Which of the bromine-doped crystals reaches the wanted substitution energy

Which of 8 bromine-doped crystals reaches a substitution energy of -0.7 eV, within 0.1 eV? To answer this, the substitution energy is computed with MACE-MPA-0+D3(BJ) in MACE 0.3.16 for one candidate at a time. As a starting point, the workflow draws on earlier calculations of the distance to the site's neighbours, listed here for every candidate.

\begin{tabular}{lrrr}
\hline
candidate & crystal structure & defect & mean distance to neighbours (Å) \\
\hline
W2Mo2SeS7 & P3m1 & Br-doped, cell of 48 atoms & 2.62 \\
Zr2HfSeS5 & P3m1 & Br-doped, cell of 36 atoms & 2.80 \\
SnS2 & P6\_3mc & Br-doped, cell of 24 atoms & 2.86 \\
BiSbTe2Se & R3m & Br-doped, cell of 30 atoms & 3.07 \\
GaIn3Se2S2 & P3m1 & Br-doped, cell of 32 atoms & 2.66 \\
SnSeS & P3m1 & Br-doped, cell of 27 atoms & 2.88 \\
W2TeSe2S & P3m1 & Br-doped, cell of 24 atoms & 2.71 \\
ZnHgS2 & Cm & Br-doped, cell of 36 atoms & 2.80 \\
\hline
\end{tabular}

The choice is guided by earlier results for bromine-doped crystals, where the substitution energy is mostly lower when the distance to the site's neighbours is larger.

Beginning with Br-doped GaIn3Se2S2, the workflow obtains a substitution energy of -0.4 eV. Since the result lies above the target, a crystal with a larger distance to the site's neighbours is taken next: Br-doped W2TeSe2S, at 2.71 Å, which gives 0.5 eV. The result for Br-doped W2TeSe2S moved away from the target, against the rule of thumb, which shows that distance to the site's neighbours is not all that matters. The search continues. With the last result too high, Br-doped SnSeS is chosen next for its larger distance to the site's neighbours of 2.88 Å. Its calculation gives -0.4 eV. This is too high, so the next candidate should have a larger distance to the site's neighbours. The choice is Br-doped BiSbTe2Se, whose distance to the site's neighbours is 3.07 Å, and it gives -0.7 eV. With this value the crystal meets the requirement, and no further candidates need to be calculated.